# Locating a target density for ZrHf3O8 (P-4m2) by varying the biaxial strain in the (100) plane

At what biaxial strain in the (100) plane does the density of ZrHf3O8 (P-4m2) come to 9.279 g/cm³, within a tolerance of 0.008 g/cm³? This is settled by calculations at the PBE level in Quantum ESPRESSO. Calculations are, however, available only at -1.5, -1, -0.5 and 0 %, so the answer must be drawn from these settings alone.

Starting at 0 %, one obtains 9.172 g/cm³. Because stretching a crystal usually lowers its density, a value that is too low indicates which side of the range to explore. The next run, at -1 %, yields 9.284 g/cm³. The target of 9.279 g/cm³ is thereby met to within the tolerance, and the search stops here. By interpolation, the setting that gives precisely 9.279 g/cm³ is about -0.955 %.